**Share of Zn replaced by In and the lattice parameter c of BaZn2O3 (Immm)**

Target: a lattice parameter c of 10.81 Å (within 0.02 Å) for BaZn2O3 (Immm). The share of Zn replaced by In is varied and each setting is calculated with MACE-MPA-0 in MACE 0.3.16. Calculations are available only at 0, 5.56, 10 and 25 %.

At 25 %, the starting point, the result is 11.18 Å.

A value above the target at the end of the range leaves only one direction open. The run with 10 % comes next and gives 10.86 Å.

Right direction, not far enough: the next run is at 0 %, giving 10.69 Å.

The last two results, joined by a straight line, point to about 7.1 %. At 5.56 %, the nearest setting, the result is 10.78 Å.

No available setting meets the target. The neighbouring settings 5.56 % and 10 % bracket 10.81 Å, yet both results fall outside the tolerance. Setting 5.56 % comes closest with 10.78 Å, and linear interpolation places the target near 7.2 %.